Among 15 crystals that contain indium, one is sought whose elastic constant C44 equals 64.58 GPa to within 3.00 GPa. Calculations with MACE-MPA-0 in MACE are made for a single candidate at a time.

The candidates and their formation energy, as obtained in earlier calculations, are tabulated below.

```
candidate,structure,formation energy (eV/atom)
GaIn5As5P,P3m1,-0.24
ScInBi2O6,R-3,-2.00
ScGaInAs3,I4mm,-0.43
ZrIn3N4,Pm-3m,-0.11
AlIn2Sb2N,P3m1,0.03
GaInCu2O4,P-3m1,-1.33
Sc2GaInO6,P-6m2,-2.69
GaIn2As2P,P3m1,-0.26
Al2GaIn4As7,R3m,-0.30
Mg2Ga3InO8,R-3m,-2.20
HfIn3N4,Pm-3m,-0.14
Ga4InSb4P,I-4,-0.18
InSn3,I-42d,0.03
AlInO3,R32,-2.36
Mn2In8CuAg,P422,0.05
```

For crystals that contain indium, previous results indicate that the elastic constant C44 is mostly lower where the formation energy is higher, and the search makes use of this. GaIn2As2P is taken first, and its elastic constant C44 is 21.91 GPa. The result lies below the target. The next choice, ScInBi2O6, has a lower formation energy of −2.00 eV/atom and gives 38.36 GPa. With the value below the target, a candidate with a lower formation energy is needed, and Sc2GaInO6 (−2.69 eV/atom) gives 79.80 GPa. Linear estimate from the last two results: formation energy about −2.44 eV/atom. Closest remaining candidate: AlInO3, at −2.36 eV/atom. Result: 79.93 GPa. The result for AlInO3 moved away from the target, against the rule of thumb, so the formation energy is evidently not the only factor. The search continues. Since the result is above the target, Mg2Ga3InO8 is chosen next for its higher formation energy of −2.20 eV/atom. Its result is 62.76 GPa. This meets the target of 64.58 GPa to within tolerance, and the search among the crystals ends.